This memo sets out a search among 12 crystals of space group I-42d for a lattice thermal conductivity at 300 K of 32.41 W/(m K) within 2.00 W/(m K), calculating one candidate at a time with PBEsol in VASP. Values of transverse speed of sound from earlier calculations are available for all candidates and are given here.

| candidate | transverse speed of sound (km/s) |
|---|---|
| GaAlAs2 | 3.029 |
| CdGeAs2 | 2.276 |
| SnS2 | 1.401 |
| MgGeAs2 | 2.446 |
| InCuSe2 | 1.972 |
| ScInN2 | 2.889 |
| GaAlP2 | 3.890 |
| InBN2 | 4.300 |
| CuPN2 | 4.408 |
| NaBO2 | 5.386 |
| GaAlN2 | 4.868 |
| MgGeN2 | 4.242 |

In crystals of space group I-42d, earlier calculations show the lattice thermal conductivity at 300 K tending to be higher when the transverse speed of sound is higher. Candidates are chosen with this in mind. SnS2 was calculated first and gives 1.27 W/(m K). Next comes ScInN2, chosen for its higher transverse speed of sound of 2.889 km/s because the last result was too low, and it yields 32.10 W/(m K). The result lies within tolerance of the target of 32.41 W/(m K), so the search closes with this crystal.